## A target minimum direct gap among crystals that contain oxygen

The goal is a crystal with a minimum direct gap of 5.02 eV, within 0.20 eV. The candidates are 11 crystals that contain oxygen. We compute them one after another with r2SCAN in VASP. Previous calculations provide the formation energy for all candidates. The table below collects them.

```
candidate,structure,formation energy (eV/atom)
Ba2InSbO6,Fm-3m,-2.462
HfO2,rutile,-3.892
Mg4SiGeO8,P3m1,-2.801
HfGe4SnO8,P2/m,-1.853
HfSi3O8,C2/m,-3.025
HfTi2Pb3O9,Cmmm,-2.649
CrAg2O4,Cmcm,-1.124
Zr2SiGeO8,Imm2,-2.925
Cu2WSnO6,R-3,-1.536
In2O3,R-3c,-1.857
LuAl3O6,R3,-3.417
```

In earlier results for crystals that contain oxygen, a higher formation energy usually accompanies a smaller minimum direct gap. Candidates are chosen with this in mind. We start with HfGe4SnO8, which gives 1.96 eV. The result undershoots. A lower formation energy should help, so we take LuAl3O6 (−3.417 eV/atom). It returns 5.97 eV. By a linear estimate, the target corresponds to a formation energy of about −3.046 eV/atom. HfSi3O8, at −3.025 eV/atom, is the nearest remaining choice. It yields 4.12 eV. The search ends without a match. The results so far and the search rule place the wanted crystal at a formation energy between −3.417 eV/atom and −3.025 eV/atom. No untried candidate has a formation energy in that range. The closest result was that of HfSi3O8, at 4.12 eV.